Calculations with MACE-MPA-0 in MACE determine the strain along [100] under uniaxial stress at which the density of TiTaNb2C4 (P2/m) comes to 8.50 g/cm³, within 0.01 g/cm³. Settings other than 0, +1.5, +3 and +4.5 % are not available.

First run: 0 %, with 8.69 g/cm³. The value so far is too high. Since stretching a crystal usually lowers its density, the next setting is +3 %, which gives 8.57 g/cm³. A straight line through the last two runs reaches the target at about +4.8 %. The nearest available setting, +4.5 %, gives 8.50 g/cm³. This meets the target within the tolerance, and no further runs are needed.

All runs described above, in order of execution:

```
strain (%)  density (g/cm³)
0                      8.69
3                      8.57
4.5                    8.50
```